**Biaxial strain in the (0001) plane needed to reach a target volume per atom in MgCuO2 (P-6m2)**

Using LDA in SIESTA 5.4.2, we determine at which biaxial strain in the (0001) plane the volume per atom of MgCuO2 (P-6m2) comes to 10.679 Å³, within 0.020 Å³. The runs were limited to -1, 0, +1 and +2 %, and any answer has to be chosen from among these settings.

At 0 %, the starting point, the result is 10.544 Å³. Because stretching a crystal usually gives it more volume, a result that is too low tells us which side to search on. The next run uses +2 % and gives 10.826 Å³.

The last two results, joined by a straight line, reach the target at about +1.0 %. Taking the nearest available setting, +1 %, gives 10.684 Å³. The value is within the tolerance, which completes the search after three runs.